The volume per atom of ZnS (P6_3mc) should come to 19.6 Å³, within 0.1 Å³. I searched for the biaxial strain in the (10-10) plane that does this, using HSE06 in the unnamed plane-wave code. We can only run it at -3.6, -2.4, -1.2 and 0 %.

At 0 %, the result was 20.0 Å³. We are too high at this point. It is known that stretching a crystal usually gives it more volume. That points to -2.4 %, which gives 19.4 Å³. From the last two runs, a linear estimate gives roughly -1.6 %. So I ran -1.2 %, the nearest setting. That gave 19.7 Å³. This lies within the tolerance of the target. The search took three runs.

For reference, this is the full list of runs in the order they were done.

```
strain (%)  volume per atom (Å³)
0                           20.0
-2.4                        19.4
-1.2                        19.7
```